Which of 12 germanium-doped crystals has a maximum gap near the Fermi level of 3.434 eV within 0.100 eV? To answer this, the maximum gap near the Fermi level was calculated candidate by candidate using PBE+D3(BJ) in VASP 6.6.1.

Earlier calculations give the following values of the distance to the site's neighbours for the candidates.

```
candidate    crystal structure                                                              defect  mean distance to neighbours (Å)
Sb2Te2Se                   R3m                                          Ge-doped, cell of 35 atoms                           2.9068
Bi2Sb2Te3S3                R3m                                          Ge-doped, cell of 30 atoms                           2.8302
SbPO4                   P2_1/m                                          Ge-doped, cell of 24 atoms                           1.7704
BiSbS2I2                Pmc2_1                                          Ge-doped, cell of 24 atoms                           2.4158
AlAsSe2S2                  P-4                                          Ge-doped, cell of 24 atoms                           2.3170
Al2SeS                     R3m                                          Ge-doped, cell of 28 atoms                           2.4644
AlBPN                    P-6m2                                          Ge-doped, cell of 36 atoms                           1.8292
Al3InO6                     R3                                          Ge-doped, cell of 40 atoms                           1.9517
Al3NO3                    R-3m                                          Ge-doped, cell of 28 atoms                           2.2544
Sb2TeSe2                  R-3m  Ge-doped, +3% biaxial strain in the (0001) plane, cell of 35 atoms                           2.9926
BiSCl                     Pnma                                          Ge-doped, cell of 24 atoms                           2.6755
GaInS2                     R3m                                          Ge-doped, cell of 28 atoms                           2.5423
```

Earlier results for germanium-doped crystals show that those with a larger distance to the site's neighbours mostly have a smaller maximum gap near the Fermi level. This trend guided the choice of candidates.

The search starts with Ge-doped AlAsSe2S2, which gives 1.082 eV.

The value lies below the target. Ge-doped SbPO4, whose distance to the site's neighbours is smaller at 1.7704 Å, was calculated next and gives 3.453 eV.

With this result within the tolerance, the search is complete. It required two runs.